The biaxial strain in its plane at which the mean nearest-neighbour distance of NbSnSe4 (single layer) reaches 2.635 Å, within 0.001 Å, is sought. It is determined by calculations with r2SCAN in VASP 6.6.1. Runs are limited to the following settings: 0, +1, +2 and +3 %.

The search is begun at 0 %, where 2.631 Å is found.

Because stretching a crystal usually moves its atoms apart, a value that is too low indicates on which side the search should continue. Accordingly, +1 % is tried next, and 2.635 Å is obtained.

The target of 2.635 Å is thus reached within the tolerance, and the search ends here.